Using PBEsol in VASP, we search for the pressure that gives CdPbTeSe (R3m) a lattice parameter c of 20.63 Å, within 0.04 Å. The settings available for the runs were 0, 2, 4 and 8 GPa, and no others.

The first run, at 0 GPa, gives 20.86 Å.
The value so far is too high. Since pressure usually shortens the lattice parameters, the next setting should lie on the side that corrects this, so we try 2 GPa, which gives 20.60 Å.
Since the result now agrees with the target within the tolerance, no further runs are needed.